We look for the biaxial strain in the (0001) plane at which Ni (hcp) has a density of states near the Fermi level of 2.042 states/eV per atom, within 0.010 states/eV per atom, using PBE calculations in Quantum ESPRESSO 7.5. All structures were taken after a relaxation with PBEsol. Calculations are available only at the following settings: -1.5, 0, +1.5 and +3 %.

A first calculation at 0 % yields 1.962 states/eV per atom.
The value is below the target, but the direction is not yet known, so we try +3 %. This gives 2.077 states/eV per atom.
The linear estimate from the last two runs is about +2.1 %. We take +1.5 %, the nearest setting available, and obtain 2.040 states/eV per atom.
The result is close enough to the target of 2.042 states/eV per atom, and the search stops here.

The runs described above are gathered here, with the earliest first.

| strain (%) | DOS within 0.2 eV of the Fermi level (states/eV per atom) |
|---|---|
| 0 | 1.962 |
| 3 | 2.077 |
| 1.5 | 2.040 |